This search goes through 10 crystals that contain lanthanum one at a time, calculating the formation energy with r2SCAN in VASP, until one reaches -3.2022 eV/atom within 0.1000 eV/atom.

From earlier work, the volume per atom of each candidate is as follows.

```
candidate      structure  volume per atom (Å³)
La2AlInO6            R-3                12.452
LaSc6InN8           C2/m                12.615
La2HfPbO6         P4/mmm                15.330
LaPtSn      half-Heusler                26.951
LaScAl2O6            R32                10.256
La2Y2Sc2O9          P3m1                13.669
LaIn2BiO6         Pmn2_1                13.947
La2Hg3Pt3           Amm2                23.091
LaLuTa2O8             P2                12.878
LaNi2Si             R-3m                17.323
```

Previous results suggest that, for crystals that contain lanthanum, the formation energy is mostly higher where the volume per atom is larger. Candidates are picked with this in mind.

The calculation for LaPtSn, the first candidate, gives -1.0268 eV/atom. As the result is above the target, the next candidate should have a smaller volume per atom. LaNi2Si, at 17.323 Å³, comes out at -0.6749 eV/atom. Against expectation, LaNi2Si lands further from the target. Volume per atom is evidently not the only factor, and the search continues. Since that is too high, LaScAl2O6 is run next for its smaller volume per atom (10.256 Å³). It gives -3.5503 eV/atom. The last two results, joined by a straight line, point to a volume per atom of about 11.112 Å³. Running La2AlInO6 (12.452 Å³), the nearest remaining, gives -3.2217 eV/atom. This crystal is the one sought, and the search ends.